At which share of Zn replaced by Be does the static permittivity of ZnSe (zinc blende) reach 7.7, within 0.1? I answer this with PBEsol calculations in VASP. I can run calculations only at the following settings: 25, 50, 75 and 100 %.

My first run is at 75 %. It gives 8.4.
That is too high, and one run does not show which way to go, so I try 25 %. It gives 9.6.
The value moved away from the target, so I go the other way, to 100 %. It gives 7.7.
It matches the target of 7.7 within the tolerance. Search complete.